We used tblite with GFN1-xTB to work out which strain along a shortest lattice vector under uniaxial stress gave Pt3TeSe4S (single layer) a band gap of 0.799 eV, allowing 0.007 eV either way. Only the settings -0.8, 0, +0.8 and +1.6 % are admissible for the calculations.

To begin with we ran at 0 %, and the result was 0.846 eV. The value so far was too high. One point could not tell us the direction, so a second run at -0.8 % was needed, and it gave 0.794 eV. So we had hit the target within the tolerance and stopped. Interpolating between the runs, we found that exactly 0.799 eV would have been reached at about -0.723 %.